# How we picked a crystal by its elastic constant C12 from crystals that contain cadmium

The search ran over 14 crystals that contain cadmium, looking for an elastic constant C12 of 68 GPa within 3 GPa. Candidates were calculated one after another with SevenNet-0 in SevenNet.

The table below gave the mean nearest-neighbour distance for every candidate, taken from earlier calculations.

| candidate | structure | mean nearest-neighbour distance (Å) |
|---|---|---|
| Mg2Zn3Cd3O8 | P3m1 | 2.03 |
| AlInCdO4 | R3m | 2.02 |
| CdSn2Te2Se | P3m1 | 3.04 |
| ZnCd2HgTe4 | P3m1 | 2.80 |
| CdS | wurtzite | 2.57 |
| MgZn2CdO4 | R3m | 2.02 |
| CdPbSe2 | P4/mmm | 3.00 |
| CdCu2SiO4 | P-3m1 | 1.89 |
| Hf5Cd | P-62m | 3.13 |
| Cd3PbTe4 | R3m | 2.90 |
| Cd6TeSeS4 | P3m1 | 2.61 |
| CdSe | zinc blende | 2.69 |
| MgCdCu2O4 | P3m1 | 2.02 |
| LiMg2Cd3O8 | R3m | 2.09 |

For crystals that contain cadmium, earlier results suggested that when the mean nearest-neighbour distance was larger, the elastic constant C12 was mostly lower. That steered the choice. Our first calculation was for CdCu2SiO4 and gave an elastic constant C12 of 101 GPa. Since the result was above the target, we moved to a larger mean nearest-neighbour distance and took Cd6TeSeS4 (2.61 Å), which gave 38 GPa. The value was too low. Next came LiMg2Cd3O8, a crystal with a smaller mean nearest-neighbour distance (2.09 Å), and it gave 69 GPa. This was the crystal we wanted, so we stopped there.